# Which of the crystals that contain strontium has the mean nearest-neighbour distance we want?

Among 11 crystals that contain strontium, the aim is one with a mean nearest-neighbour distance of 2.051 Å, give or take 0.009 Å. The mean nearest-neighbour distance is calculated with MACE-MPA-0 in MACE for one candidate after another.

Known values of mean atomic mass for all candidates are collected below.

| candidate | mean atomic mass (u) |
|---|---|
| Sr2TiRuS6 (I4/m) | 51.7 |
| Sr3HfMoO7 (I4mm) | 54.1 |
| SrCaZrTiO6 (P4/n) | 36.3 |
| Ba2SrTi3O9 (P4mm) | 43.3 |
| BaSrTi2O6 (R3m) | 41.7 |
| Sr2CeSnO6 (P4/mmm) | 53.0 |
| BaSrTi2O6 (Cm) | 41.7 |
| SrHfAl2O6 (I-42m) | 41.6 |
| BaSrSb4O12 (P2/m) | 50.2 |
| Sr3Hf2TiO9 (P4/mmm) | 54.1 |
| Sr2LaTaO6 (P4/mmm) | 59.1 |

Previous results offer a hint for crystals that contain strontium: where the mean atomic mass is higher, the mean nearest-neighbour distance is mostly larger too. To begin, Sr2TiRuS6 is calculated. Its mean nearest-neighbour distance is 2.526 Å. Above the target, then. Next in line is SrHfAl2O6, chosen for its lower mean atomic mass of 41.6 u, and it gives 1.995 Å. Going by a straight line through the last two results, the target should sit at a mean atomic mass of about 42.7 u. Next comes Ba2SrTi3O9 (43.3 u), giving 2.089 Å. Too high, then. Next is BaSrTi2O6 (R3m), whose mean atomic mass of 41.7 u is lower, and it yields 2.053 Å. This crystal fits, and the search ends here.